### Which of the crystals that contain calcium has the wanted formation energy

Among 14 crystals that contain calcium, which has a formation energy of −2.9196 eV/atom? We accept a deviation of 0.1000 eV/atom. The formation energy comes from PBEsol calculations in Quantum ESPRESSO 7.5, one candidate at a time.

The mean nearest-neighbour distance of every candidate is known from earlier calculations. The table lists them.

```
candidate,structure,mean nearest-neighbour distance (Å)
Ca2Au2Pb,P4/mbm,2.9308
CaNb2PbO6,P4mm,2.1219
CaHfN2,R-3m,2.2866
CaLiAlAg,F-43m,2.9232
Ca3P2O8,R-3m,1.7171
BaSr2CaZr4O12,Imm2,2.1410
SrCaZrVO6,F-43m,2.0923
CaHfTe3,Pnma,2.9034
CaZnTe2,R-3m,2.9379
Ca2TiFeO6,P4/mmm,2.0170
CaZnAg,C2/m,2.7738
Ca3PF3,Pm-3m,2.6143
Ba2CaTa3O9,P4/mmm,2.1785
SrCa2P2,P-3m1,2.8931
```

Among crystals that contain calcium, those with a larger mean nearest-neighbour distance mostly have a higher formation energy, according to earlier results. The search follows this.

The first candidate is CaHfTe3. Its formation energy comes out as −1.0663 eV/atom.

This lies above the target. We move to a smaller mean nearest-neighbour distance and pick Ba2CaTa3O9 (2.1785 Å). It gives −2.9469 eV/atom.

This is the crystal we looked for.